Matching a set density of states near the Fermi level within sheets that contain lead

Among 13 sheets that contain lead, the search looks for a density of states near the Fermi level of 0.528 states/eV per atom, within 0.010 states/eV per atom. Each candidate receives its own calculation with PBEsol in VASP 6.6.1. Earlier calculations provide the mean nearest-neighbour distance of every candidate. The table shows these values.

```
candidate   mean nearest-neighbour distance (Å)
HfPbTe2Se2                                2.734
HfPbPBr                                   2.633
CrPbTe3                                   2.758
ZrPbPBr                                   2.655
CuPbO2                                    2.029
ZrPbSe2S2                                 2.600
GePbSe2S2                                 2.499
TaPbSe2S2                                 2.528
GeSnPbSe4                                 2.728
Ta2PbS6                                   2.507
GeSnPbTe4                                 2.938
TiPbTe2Se2                                2.654
TiPbPBr                                   2.535
```

The search relies on a trend from earlier results for sheets that contain lead: where the mean nearest-neighbour distance is larger, the density of states near the Fermi level is mostly higher as well.

The search starts with ZrPbSe2S2, whose density of states near the Fermi level comes out at 0.229 states/eV per atom.

The result falls short of the target. The search moves to a larger mean nearest-neighbour distance and takes GeSnPbTe4 (2.938 Å), which gives 0.521 states/eV per atom.

This crystal is the one the search looks for, so the search stops here.